## Exercise: tuning the elastic constant C12 of NaH (rock salt) through the pressure

Our target is an elastic constant C12 of 30.2 GPa for NaH (rock salt), with a tolerance of 0.9 GPa. The quantity to vary is the pressure. Calculations are done with PBEsol in VASP 6.6.1. The allowed settings are 0, 3, 6 and 12 GPa, and no others.

The first run is at 0 GPa. It gives 12.3 GPa. A first result below the target at the outermost setting leaves only one direction open. The search therefore turns to 3 GPa and finds 17.1 GPa. The linear estimate is 11.2 GPa. Of the available settings, 12 GPa is nearest. It yields 30.4 GPa. That is close enough to 30.2 GPa. No further run is needed.